### A search of point defects in crystals that contain gallium for a target change in volume per atom

We wish to identify which of 10 point defects in crystals that contain gallium comes within 0.1 % of a change in volume per atom of -0.7 %. Each candidate is calculated separately in GPAW with PBE+D3(BJ).

Before we begin, it is helpful to see the distance to the site's neighbours of each candidate. The values in the table come from earlier calculations.

<table>
<tr><th>candidate</th><th>crystal structure</th><th>defect</th><th>mean distance to neighbours (Å)</th></tr>
<tr><td>GaIn3TeSe3</td><td>P3m1</td><td>As-doped, cell of 32 atoms</td><td>2.454</td></tr>
<tr><td>Ga8Se7S</td><td>Cm</td><td>Ge-doped, cell of 32 atoms</td><td>2.504</td></tr>
<tr><td>Ga4TeSe3</td><td>P3m1</td><td>Br-doped, cell of 48 atoms</td><td>2.693</td></tr>
<tr><td>GaIn3Se4</td><td>Pm</td><td>16.7% Sn</td><td>2.731</td></tr>
<tr><td>GaIn3Se3S</td><td>P3m1</td><td>8.33% Cd</td><td>2.598</td></tr>
<tr><td>Ga2TeSe</td><td>R3m</td><td>I-doped, −1% biaxial strain in the (0001) plane, cell of 28 atoms</td><td>2.791</td></tr>
<tr><td>Ga2SeS</td><td>P-6m2</td><td>Zn-doped, cell of 32 atoms</td><td>2.425</td></tr>
<tr><td>Ga7InSe8</td><td>Pm</td><td>12.5% Cl</td><td>2.791</td></tr>
<tr><td>GaTlTeSe</td><td>P-6m2</td><td>Sn-doped, cell of 32 atoms</td><td>2.801</td></tr>
<tr><td>Ga2TeS</td><td>P-6m2</td><td>25% Zn, +1.5% biaxial strain in the (0001) plane</td><td>2.544</td></tr>
</table>

For point defects in crystals that contain gallium, earlier results suggest a simple rule: where the distance to the site's neighbours is larger, the change in volume per atom is mostly larger as well. We let this rule guide the search.

For the first run we choose Br-doped Ga4TeSe3, and obtain 0.4 %. We are above the target, so we look for a smaller distance to the site's neighbours. The choice falls on Ga2TeS with 25% Zn, with 2.544 Å, which gives -1.2 %. If we draw a straight line through the last two results, we expect the target near a distance to the site's neighbours of 2.591 Å. The closest remaining crystal is GaIn3Se3S with 8.33% Cd (2.598 Å), which yields -0.7 %. Since the value lies within the tolerance, this is the crystal we set out to find. In total the search required three runs.